Target: a band gap of 0.6 eV, within 0.1 eV, among 13 crystals of three elements. Each candidate is calculated in turn with revPBE in SIESTA. Before the calculations, each structure was relaxed with PBE.

The table lists the known mean atomic mass of every candidate.

| candidate | structure | mean atomic mass (u) |
|---|---|---|
| Fe5Co3Ni2 | Cmmm | 57.34 |
| Al5Co2Ru3 | P2/m | 55.60 |
| ScAlO3 | Pnma | 23.99 |
| Sc4InN5 | I4/mmm | 36.47 |
| AuBO2 | R-3m | 59.94 |
| TiWO4 | Cmmm | 49.28 |
| NiWO4 | P2/c | 51.09 |
| TaNbMo3 | R3m | 112.34 |
| Si7GeC8 | P3m1 | 22.83 |
| In2CdO4 | spinel | 58.01 |
| Si3Ge3N8 | Pm | 29.59 |
| Co2PtSi6 | Immm | 53.50 |
| SiGeO4 | Cmmm | 27.45 |

The choice is guided by earlier results for crystals of three elements: where the mean atomic mass is higher, the band gap is mostly smaller.

First, Si3Ge3N8 is calculated: 3.2 eV. The value is above the target. A candidate with a higher mean atomic mass, AuBO2 at 59.94 u, gives 0.0 eV. A straight line through the last two points meets the target at a mean atomic mass of about 54.25 u, so Co2PtSi6 (53.50 u) is next. It gives 0.0 eV. To raise the result, NiWO4 is chosen for its lower mean atomic mass of 51.09 u. It gives 0.6 eV. The result meets the target of 0.6 eV within tolerance, and the search ends with this crystal after four runs.